Calculations with the unnamed code, using r2SCAN, are employed to determine the strain along [110] under uniaxial stress at which the minimum direct gap of WO3 (P4/ncc) equals 1.684 eV to within 0.030 eV. Calculations are, however, available only at -3, -1.5, 0, +1.5 and +3 %, so the answer must be drawn from these settings alone.

The calculation at -1.5 % returns 1.622 eV. The value falls short of the target. Since one run alone does not reveal the direction of change, a further calculation is performed at +1.5 %, yielding 1.245 eV. The direction was wrong. A run at -3 %, on the opposite side, gives 1.693 eV. The result lies within the tolerance, so no further runs are needed.